### Finding the right band gap among crystals that contain lead

Our candidates are 14 crystals that contain lead. The goal is a band gap of 4.449 eV, within 0.200 eV. Each calculation uses PBEsol in FLEUR MaX-R8.1 and covers one crystal. Before these calculations, the structures had been relaxed with HSE06.

Each candidate comes with a known mean atomic mass, listed here:

| candidate | structure | mean atomic mass (u) |
|---|---|---|
| PbTiO3 | P4mm | 60.6 |
| ZrPb2O4 | I4/mmm | 81.4 |
| Ba4PbO5 | I4/m | 83.7 |
| SrPbO2 | P-3m1 | 81.7 |
| Ca3PbF8 | Pm-3m | 40.0 |
| PbS | rock salt | 119.6 |
| Sr2PbO4 | I4/mmm | 63.8 |
| GePbTe2 | Pm | 133.8 |
| CdPbS2 | C2/m | 95.9 |
| PbF2 | fluorite | 81.7 |
| CaPbF4 | P4/mmm | 53.9 |
| CdPbO3 | R-3 | 73.5 |
| ZnHgPbSe3 | P3m1 | 118.3 |
| ScTaPb2O6 | Fm-3m | 73.6 |

Earlier results give us a rule of thumb for crystals that contain lead. When the mean atomic mass is higher, the band gap is mostly smaller. This guides which candidate we try.

1. The first candidate is CdPbO3. Its band gap comes out as 0.000 eV.
2. The result is too low. We move to a lower mean atomic mass and take Ca3PbF8 (40.0 u). It gives 4.952 eV.
3. Draw a straight line through the last two results. It reaches the target near a mean atomic mass of 43.4 u. The closest remaining candidate is CaPbF4 (53.9 u), and it gives 4.360 eV.

The search is over after three runs: this crystal is the one we were looking for.